Take Cu3Au4PdSn4 (C2/m). We change its strain along [001] under uniaxial stress until the density is 11.949 g/cm³, within 0.008 g/cm³. The calculations are r2SCAN, done in the unnamed plane-wave code. There are runs at -3.6, -2.4, -1.2 and 0 %. Those are the only settings we can use.

We start at 0 %. The result is 11.788 g/cm³. The value came out too low. What we know is that stretching a crystal usually lowers its density. So -1.2 % is the sensible next step. It gives 11.839 g/cm³. A linear estimate from the last two points puts the target near -3.8 %. We run at -3.6 %, the closest available setting. That gives 11.954 g/cm³. This is close enough to 11.949 g/cm³. We are done, after three runs.